# Search for the strain along [001] under uniaxial stress at which AlB2AsP2 (I-4m2) reaches a given band gap

Goal: a band gap of 1.197 eV for AlB2AsP2 (I-4m2), within 0.005 eV, by varying the strain along [001] under uniaxial stress. All runs use HSE06@PBE in GPAW. Structure relaxation was done separately, with PBEsol. Runs are possible only at 0, +0.5, +1 and +1.5 %.

At 0 %, the first calculation gives 1.272 eV. The first run was made at an end of the range, and its value exceeds the target. This leaves settings on one side only, and +1 %, run next, gives 1.199 eV. With this result inside the tolerance, the search for 1.197 eV is complete.